HgTe (zinc blende): mean nearest-neighbour distance against share of Te replaced by Se

Target: a mean nearest-neighbour distance of 2.69 Å for HgTe (zinc blende), within 0.01 Å. The share of Te replaced by Se is varied in PET-OMAD-S runs with UPET. Settings are limited to 0, 25, 50, 75 and 100 %.

The search starts at 100 %, which gives 2.66 Å. The opening run took the outermost setting and fell short of the target. This leaves a single direction open. Moving to 50 % gives 2.71 Å.

Drawing a straight line through the last two results puts the target near 70 %. The closest available setting is 75 %, which gives 2.69 Å. This meets the target of 2.69 Å within tolerance, and no further runs are needed.